For Nb4AsP3 (Pmm2), the task is to locate the biaxial strain in the (001) plane that gives a density of 7.104 g/cm³, with a tolerance of 0.010 g/cm³. The runs are done with PBEsol in VASP 6.6.1. Runs exist for -2, -1, 0, +1 and +2 % and for no other settings, so the question has to be answered on this grid.

The search begins at 0 %, where the value is 7.027 g/cm³. Our current result is too low. We know from physics that stretching a crystal usually lowers its density. This points to -1 % as the next setting, and the calculation gives 7.100 g/cm³. The value of 7.100 g/cm³ at -1 % lies within the tolerance, so the search is complete after two runs.